## A crystal with a set formation energy, sought among crystals that contain titanium

Among 11 crystals that contain titanium, we seek one with a formation energy of −0.249 eV/atom (within 0.040 eV/atom). Candidates are calculated singly, with PET-OMat-S in UPET, until one meets this.

The following table shows the mean nearest-neighbour distance of the candidates, as found in earlier calculations.

| candidate | structure | mean nearest-neighbour distance (Å) |
|---|---|---|
| TiNi2RuSi8 | P2/m | 2.369 |
| SrTiNi2Bi2 | R3m | 2.620 |
| HfTiCN | Pm | 2.171 |
| Ti3Cr2N5 | C2/m | 2.041 |
| Ti3Si3N8 | R3 | 1.792 |
| Ti4Ni4Si2GeSn | Pm | 2.430 |
| TiCo2Si2 | I4/mmm | 2.340 |
| TiAl2Pt | Pmn2_1 | 2.693 |
| TiVCo4Sn2 | P4/mmm | 2.613 |
| Hf2TiCrN4 | P-3m1 | 2.200 |
| TiNb2N3 | P2/m | 2.167 |

For crystals that contain titanium, previous results indicate that the formation energy is mostly higher where the mean nearest-neighbour distance is larger. The search makes use of this when choosing the next crystal. For the first candidate, TiCo2Si2, the formation energy comes out at −0.615 eV/atom. That is too low, so the next candidate is a crystal with a larger mean nearest-neighbour distance: TiVCo4Sn2, whose mean nearest-neighbour distance is 2.613 Å. It gives −0.239 eV/atom. The result fits the target, so this is the crystal in question. In all, two runs were made.